Choosing among crystals that contain nickel to match a set transverse speed of sound

This page records a search among 10 crystals that contain nickel for a transverse speed of sound of 2.005 km/s, with a tolerance of 0.030 km/s. Each candidate is calculated in turn with EAM in LAMMPS.

From previous calculations, the volume per atom of each candidate is as follows.

| candidate | structure | volume per atom (Å³) |
|---|---|---|
| CoNi2 | P-3m1 | 10.98 |
| Fe3CoNi2 | C2/m | 11.36 |
| Fe4CoNi5 | P4/mmm | 11.25 |
| CoNiPt2 | P2/m | 12.79 |
| Co4Ni3Cu5 | Pmm2 | 11.43 |
| Fe2Ni4PdPt | Pm | 11.92 |
| CoNi2PdPt | Pc | 12.55 |
| FeNiPd2 | P4/mmm | 13.26 |
| Fe2CoNi4Pd | C2/m | 11.73 |
| CoNiPt | P3m1 | 12.21 |

For crystals that contain nickel, previous results suggest that the transverse speed of sound is usually lower when the volume per atom is larger. This steers the search.

For Fe3CoNi2, the first candidate, the calculated transverse speed of sound is 2.394 km/s.

The result is too high. Choosing a larger volume per atom, we take CoNiPt, whose volume per atom is 12.21 Å³, and get 2.019 km/s.

That matches the target of 2.005 km/s, and the search stops after two runs.